The task: find, among 10 crystals of space group Pmmm that contain tellurium, a crystal whose maximum zone-centre phonon frequency without LO shift is 468.81 cm⁻¹ within 6.00 cm⁻¹. We run PET-MAD-S 1.6 in UPET 0.3.1, one candidate at a time. Earlier calculations give the volume per atom of each candidate. The table below lists them.

\begin{tabular}{lr}
\hline
candidate & volume per atom (Å³) \\
\hline
CdHg2SnTe4 & 29.3 \\
Mg3SnTe2Se2 & 25.2 \\
SnPb3Te2Se2 & 32.0 \\
K6SiTe & 56.2 \\
Cd3SnTe2Se2 & 26.6 \\
Hg3SnTe2Se2 & 27.0 \\
Mg2Sn2Te3S & 27.5 \\
Cd2Sn2Te3S & 28.2 \\
Ge3SnTe2Se2 & 25.9 \\
Li6SiTe & 25.1 \\
\hline
\end{tabular}

The choice follows a trend seen for crystals of space group Pmmm that contain tellurium. Earlier results show that a larger volume per atom mostly comes with a lower maximum zone-centre phonon frequency without LO shift.

The first calculation, for Cd3SnTe2Se2, gives a maximum zone-centre phonon frequency without LO shift of 133.20 cm⁻¹. That is too low, so the next pick has a smaller volume per atom: Li6SiTe, at 25.1 Å³. It gives 471.07 cm⁻¹. That matches the target 468.81 cm⁻¹ within the tolerance, so this is the crystal we wanted.